### Crystals that contain nickel screened for maximum atomic spin moment

I used PBE in FLEUR MaX-R8.1 to find which of 11 crystals that contain nickel reaches a maximum atomic spin moment of 2.81 μB. The tolerance was 0.09 μB, and each run covered one candidate. The structures were not relaxed with the method used here. That step was done with PBEsol. The density of states near the Fermi level of every candidate is already known from earlier calculations. I have listed them below.

| candidate | structure | DOS within 0.2 eV of the Fermi level (states/eV per atom) |
|---|---|---|
| FeNi | I4_1/amd | 0.99 |
| Ni3Pt | R-3m | 1.54 |
| FeNiRu2 | C2/m | 1.15 |
| NiPd3 | P6_3/mmc | 1.86 |
| FeCo3Ni3Pd | P4mm | 1.03 |
| Co3Ni3Cu2 | P4mm | 1.12 |
| Ni3Pd | Pmmm | 1.60 |
| FeNi3 | Cmmm | 1.02 |
| FeCoNi | Amm2 | 0.90 |
| MnFeNi3Pd3 | P4mm | 0.68 |
| Mn2Fe2Ni3Pt | Amm2 | 0.99 |

For crystals that contain nickel, earlier results link the two properties in opposite directions. Those with a higher density of states near the Fermi level mostly have a smaller maximum atomic spin moment. I picked candidates on that basis.

FeNiRu2 came first. Its maximum atomic spin moment is 2.10 μB. That is too low. So the next candidate has a lower density of states near the Fermi level: FeCoNi, at 0.90 states/eV per atom. It gives 2.44 μB. This falls short. MnFeNi3Pd3 has a lower density of states near the Fermi level, 0.68 states/eV per atom, so I tried it next. It gives 3.68 μB. I stopped the search after three runs without a match. We were aiming for 2.81 μB. The results and the search rule put the wanted density of states near the Fermi level between 0.68 states/eV per atom and 0.90 states/eV per atom. No candidate left untried has a density of states near the Fermi level in that window. The closest was FeCoNi, with 2.44 μB.